Task: find the strain along [001] under uniaxial stress at which the mean nearest-neighbour distance of Si4GeSnN8 (Pm) reaches 1.7666 Å, within 0.0006 Å. Calculations with PBEsol in VASP answer this. Permitted settings for the runs are -3, -1.5, 0, +1.5 and +3 %. Intermediate values are not available.

A first calculation at +3 % yields 1.7681 Å. Stretching a crystal usually moves its atoms apart. As the value is too high, 0 % is the next setting to try. It gives 1.7621 Å. The runs at 0 % and +3 % bracket the target. At +1.5 %, between them, the result is 1.7649 Å. Look at +1.5 % and +3 %. No other setting lies between them. The target of 1.7666 Å falls between their results. But both results miss the tolerance. So the search ends with +3 % as the closest, at 1.7681 Å. Drawing a straight line between the two results gives about +2.3 %.